### Selecting from crystals of two elements by maximum zone-centre phonon frequency without LO shift

The question is which of 13 crystals of two elements reaches a maximum zone-centre phonon frequency without LO shift of 242.37 cm⁻¹, with a tolerance of 20.00 cm⁻¹. Candidates are calculated individually with AM05 in Quantum ESPRESSO 7.5. The mean nearest-neighbour distance of each candidate is known from earlier calculations and is listed below.

| candidate | mean nearest-neighbour distance (Å) |
|---|---|
| BiTe (rock salt) | 3.20 |
| MgS (wurtzite) | 2.45 |
| LaH2 (fluorite) | 2.43 |
| ScN (rock salt) | 2.24 |
| GaN (rock salt) | 2.11 |
| NbP (I4_1md) | 2.51 |
| PbTe (rock salt) | 3.23 |
| NbAs (I4_1md) | 2.60 |
| ZrN (rock salt) | 2.28 |
| Ir2Sb (antifluorite) | 2.59 |
| LaSc2 (cubic Laves) | 3.33 |
| Ti2N (CdI2 type) | 2.07 |
| ZnTe (rock salt) | 2.83 |

The candidates are crystals of two elements. For such crystals of two elements, earlier results link a larger mean nearest-neighbour distance with a lower maximum zone-centre phonon frequency without LO shift in most cases. The choice relies on this link. Starting with BiTe, the result is 99.68 cm⁻¹. The result is too low, so the next candidate has a smaller mean nearest-neighbour distance: ZnTe, at 2.83 Å. It gives 88.14 cm⁻¹. Contrary to the expected trend, ZnTe moved the value away from the target. The mean nearest-neighbour distance is therefore not the only factor, and the search goes on. To bring the value up, Ir2Sb is calculated next, with a smaller mean nearest-neighbour distance of 2.59 Å. It yields 229.46 cm⁻¹. This crystal meets the target, which ends the search.